### Which of the crystals of three elements comes closest to the wanted density

Among 12 crystals of three elements, one is sought whose density equals 7.17 g/cm³ to within 0.20 g/cm³. Candidates are calculated one by one with PBEsol in VASP.

The candidates and their known mean atomic masses are listed here.

| candidate | structure | mean atomic mass (u) |
|---|---|---|
| LaFeO3 | Imma | 49 |
| Al8Sn3C3 | C2/m | 43 |
| Al3CoIr2 | P-3m1 | 87 |
| Fe2Co3Ni3 | P4mm | 58 |
| Zn5Se4S | R3m | 67 |
| Ti3SnC2 | P6_3/mmc | 48 |
| ZrPbN2 | R-3m | 82 |
| TaW2Si3 | Cm | 105 |
| Ni2PF | P3m1 | 42 |
| ZrTi5N6 | P-3m1 | 35 |
| Fe3Ag3Sb2 | P4mm | 92 |
| Pd2TeS3 | Pc | 73 |

For crystals of three elements, earlier results indicate that the density is mostly higher where the mean atomic mass is higher. This serves as a guide. The calculation for TaW2Si3, the first candidate, yields 11.93 g/cm³. To bring the value down, a candidate with a lower mean atomic mass is taken: Fe2Co3Ni3, at 58 u. The result is 9.13 g/cm³. Since the value is too high, the search moves to a lower mean atomic mass. Ni2PF, with 42 u, gives 5.87 g/cm³. A linear estimate places the target at a mean atomic mass of about 48 u. Among those not yet calculated, Ti3SnC2 comes closest with 48 u. It yields 6.11 g/cm³. Since the value is too low, the search moves to a higher mean atomic mass. LaFeO3, with 49 u, gives 7.21 g/cm³. This crystal is the one sought, and the search ends.